Identification of a crystal with a given formation energy among crystals that contain tungsten

This section searches 10 crystals that contain tungsten for a formation energy of -0.9118 eV/atom within 0.0400 eV/atom, calculating one candidate at a time with rev-vdW-DF2 in CP2K. From earlier calculations, the mean nearest-neighbour distance of the candidates is as follows.

| candidate | structure | mean nearest-neighbour distance (Å) |
|---|---|---|
| WSbBr | P-6m2 | 2.768 |
| W2Te3S | Cm | 2.582 |
| WSe2 | P6_3/mmc | 2.553 |
| WSnSeS3 | P3m1 | 2.553 |
| TaW3 | Cmmm | 2.740 |
| Nb2WMoSe4S4 | Pm | 2.473 |
| HfWCN | P3m1 | 2.188 |
| TiTaW2 | Cmm2 | 2.731 |
| ZrWSe2S2 | P3m1 | 2.546 |
| Nb3WTe7S | Pm | 2.750 |

Earlier results for crystals that contain tungsten show that those with a larger mean nearest-neighbour distance mostly have a higher formation energy. This guides the choice of the next candidate.

The search begins with WSnSeS3. Its formation energy is -0.3787 eV/atom. Since the value is too high, the search moves to a smaller mean nearest-neighbour distance and takes Nb2WMoSe4S4 (2.473 Å), which yields -0.9417 eV/atom. The crystal sought has thereby been found, after two runs in total.